The task is to find the biaxial strain in the (0001) plane that brings the volume per atom of NiPtRu2 (P3m1) to 13.137 Å³, within 0.020 Å³. Each run is a calculation with PBEsol in VASP 6.6.1. Runs are possible at -1.5, -1, -0.5 and 0 %, and at no other setting.

The search starts at 0 %, which gives 13.170 Å³. The current value is too high. We recall that stretching a crystal usually gives it more volume. This points to -1 % as the next setting, and the calculation gives 13.013 Å³.

The target lies between the results at -1 % and 0 %. The next run is therefore at -0.5 %, between the two. It gives 13.092 Å³. The target of 13.137 Å³ falls between the results of -0.5 % and 0 %, which are adjacent settings. Both miss the tolerance. We therefore report 0 % as the closest, with 13.170 Å³. A linear estimate gives about -0.21 % for the target.